Here the task is to pick, out of 9 crystals of two elements, one whose effective electron mass is 0.65 mₑ, within 0.01 mₑ. Each candidate is run separately with PBE in Quantum ESPRESSO 7.5. The table below lists the band gap of each candidate, as known from earlier calculations.

| candidate | band gap (eV) |
|---|---|
| Y2O3 (R-3c) | 4.5 |
| Y2O3 (P-3m1) | 4.2 |
| Li3Sb (P6_3/mmc) | 0.5 |
| LiS (P6_3/mmc) | 1.0 |
| Li2Te (antifluorite) | 2.5 |
| CaF2 (rutile) | 6.8 |
| ZnS (wurtzite) | 2.1 |
| GeO2 (P3_121) | 3.2 |
| La2O3 (Ia-3) | 3.5 |

For crystals of two elements, earlier results suggest that a larger band gap usually comes with a larger effective electron mass, so the choice follows that trend.

First up is Li3Sb, which gives 0.29 mₑ. Too low. Moving to a larger band gap, the next candidate is Y2O3 (P-3m1) at 4.2 eV, giving 0.80 mₑ. A straight line through the last two results puts the target at a band gap of about 3.1 eV. Of those left, GeO2 comes nearest (3.2 eV), and it gives 0.42 mₑ. From a linear estimate, the target should be near a band gap of 3.8 eV. Among the remaining crystals, La2O3 (3.5 eV) is closest and gives 0.65 mₑ. With that, the search is over, since this crystal meets the target within tolerance.